### The share of Si replaced by Sn at which Si2GeN4 (Pm) reaches a given lattice parameter c

Let us ask at what share of Si replaced by Sn the lattice parameter c of Si2GeN4 (Pm) equals 8.5278 Å, allowing a tolerance of 0.0200 Å. The answer comes from calculations with SevenNet-l3i5+D3(BJ), made in SevenNet. Only a discrete set of settings can be examined here, namely 0, 25, 50, 75 and 100 %.

A first calculation at 100 % yields 8.5778 Å. A value that is too high at the very edge of the range leaves only one side to search. Of the settings on that side, 50 % comes next. It gives 8.3153 Å.

The target thus lies between the results at 50 % and 100 %, so the next run is made at 75 %, between the two. It gives 8.5217 Å. The result meets the target of 8.5278 Å within the tolerance, which ends the search after three runs. Exactly 8.5278 Å would lie, by interpolation between the runs, at about 77.7 %.